The question here is at which share of Ge replaced by Sn the mean nearest-neighbour distance of GeTe (R3m) reaches 2.9267 Å, within 0.0100 Å. We answer it with LDA calculations in CP2K. The calculations are restricted to the following settings: 0, 25, 50, 75 and 100 %.

We begin at 100 %, which yields 3.0458 Å. The starting setting was at one end of the range, and the value it produced is too high. This leaves only settings on one side to try. We therefore continue with 75 %, which yields 2.9334 Å. The result is close enough to the target of 2.9267 Å, and the search stops after two runs.